We look for the biaxial strain in the (010) plane at which Mg2Zn3O5 (Imm2) has an in-plane stress of 3.353 GPa, within 0.700 GPa. The runs use r2SCAN in VASP. The available settings are -3, -1.5, +1.5 and +3 %. No other settings can be run.

Starting at -1.5 % yields -3.449 GPa. The value so far is too low. Since more stretching needs more tensile stress, the next setting is +1.5 %. It gives 3.557 GPa. This lies within the tolerance of the target. The search took two runs. Exactly 3.353 GPa would need about +1.41 %, by interpolation between runs.